We search 14 crystals of three elements for a transverse speed of sound of 3.05 km/s, within 0.07 km/s. Each candidate is calculated in turn with MACE-MPA-0 in MACE 0.3.16. The table below lists the mean nearest-neighbour distance of each candidate from earlier calculations.

```json
[
  {"candidate": "La3AlO6 (Cm)", "mean nearest-neighbour distance (Å)": 2.1040},
  {"candidate": "Ga3In5N8 (P-4)", "mean nearest-neighbour distance (Å)": 2.0431},
  {"candidate": "Y3InO (Pm-3m)", "mean nearest-neighbour distance (Å)": 2.6112},
  {"candidate": "ZrHfN2 (P4/mmm)", "mean nearest-neighbour distance (Å)": 2.2829},
  {"candidate": "NbAlO4 (P2_1/c)", "mean nearest-neighbour distance (Å)": 1.9055},
  {"candidate": "SrCaSb (I4/mmm)", "mean nearest-neighbour distance (Å)": 3.3820},
  {"candidate": "KGdTe2 (R-3m)", "mean nearest-neighbour distance (Å)": 3.2467},
  {"candidate": "TaMoAs4 (P2/m)", "mean nearest-neighbour distance (Å)": 2.5967},
  {"candidate": "NiPtMo2 (P2/m)", "mean nearest-neighbour distance (Å)": 2.6997},
  {"candidate": "NbVO4 (Imm2)", "mean nearest-neighbour distance (Å)": 1.9144},
  {"candidate": "GeSn3C2 (Imm2)", "mean nearest-neighbour distance (Å)": 2.2879},
  {"candidate": "Si6GeSn (R3m)", "mean nearest-neighbour distance (Å)": 2.4167},
  {"candidate": "Cr3FeS8 (R-3)", "mean nearest-neighbour distance (Å)": 2.2964},
  {"candidate": "TiNiGe (P-62m)", "mean nearest-neighbour distance (Å)": 2.4720}
]
```

For crystals of three elements, a larger mean nearest-neighbour distance mostly goes with a lower transverse speed of sound. The choice of candidate follows this. A first calculation on Si6GeSn gives 3.39 km/s. To bring the value down, a crystal with a larger mean nearest-neighbour distance is chosen. This is TaMoAs4 (2.5967 Å), which gives 3.08 km/s. This meets the target of 3.05 km/s. The search ends here.